Selection of a crystal by effective hole mass from crystals that contain aluminium

To find which of 13 crystals that contain aluminium reaches an effective hole mass of 0.494 mₑ to within 0.030 mₑ, candidates were calculated in turn using PBE as implemented in CP2K.

The band gap of each candidate is known from earlier calculations and is listed in the following table.

| candidate | structure | band gap (eV) |
|---|---|---|
| ScAlGaN3 | Imm2 | 1.64 |
| Ga3AlN4 | Pm | 2.20 |
| ZrAl2PbO6 | R32 | 2.14 |
| Al2BN3 | P6_3mc | 4.40 |
| AlGa4InP6 | P3m1 | 0.94 |
| Al3AsP2 | Cm | 1.89 |
| AlGaIn4N6 | Cm | 0.32 |
| AlAgSeS | Cc | 1.41 |
| ZnAl2GeN4 | Pm | 1.41 |
| Al2B3Sb5 | C2 | 0.75 |
| AlBN2 | P3m1 | 4.31 |
| Al5AsP3N | Cm | 0.34 |
| Al3In2P5 | R3m | 1.43 |

Among crystals that contain aluminium, a larger band gap has in earlier results mostly gone with a larger effective hole mass, which served as a guide in choosing the next candidate.

The search begins with Al3In2P5, which gives 0.282 mₑ. This is too low, so a crystal with a larger band gap is taken next: Ga3AlN4, with a band gap of 2.20 eV. It gives 0.539 mₑ. Drawing a straight line through the last two points suggests a band gap of roughly 2.07 eV, and ZrAl2PbO6, at 2.14 eV, is the closest candidate left. Its value is 1.316 mₑ. The result for ZrAl2PbO6 moved away from the target, contrary to the rule of thumb, which shows that the band gap is not the only factor. Since the value exceeds the target, the next candidate is ScAlGaN3, whose band gap is smaller at 1.64 eV. Its result is 0.486 mₑ. This crystal is therefore the one that was sought, and the search ended there.